The question for LiInO (P4/mmm) is at which biaxial strain in the (110) plane its density reaches 5.69 g/cm³, within 0.01 g/cm³. We answer it with rSCAN calculations in VASP 6.6.1. The settings available for runs are 0, +1.5, +3 and +4.5 %, and only those.

The first run, at 0 %, gives 5.75 g/cm³. So far the result is too high. We know that stretching a crystal usually lowers its density, so that points to +3 % as the next setting. It gives 5.61 g/cm³. From the last two runs, a linear estimate lands at about +1.3 %. The closest setting we can use is +1.5 %. Result: 5.69 g/cm³. Good enough: it is inside the tolerance band around 5.69 g/cm³, so no further runs are needed.